Target: a formation energy of -1.3105 eV/atom, within 0.0500 eV/atom. Candidates: 12 crystals of space group I-4m2. I calculate them one by one with RPBE, in VASP.

I already have the mean atomic mass for each candidate. It is listed here:

```
candidate	mean atomic mass (u)
VInSi2O8	29.16
ZrHf2TiN4	69.01
ZrHfGe2O8	45.25
VGaSi2O8	25.40
Hf2TiNbN4	69.22
Hf2TiTaN4	80.23
YVSi2O8	27.00
ZrHf2NbN4	74.64
ScVSi2O8	23.34
Na2LaLuO4	52.98
ZrHfSiGeO8	41.54
ZrHfSi2O8	37.82
```

Previous results for crystals of space group I-4m2 link mean atomic mass and formation energy. Those with a higher mean atomic mass mostly have a higher formation energy, and I choose on that basis. Starting with Na2LaLuO4: -2.6239 eV/atom. Too low a result was obtained, and the next candidate, Hf2TiTaN4, was picked for its higher mean atomic mass of 80.23 u. Its result is -1.3407 eV/atom. So this is the one, and I stop here.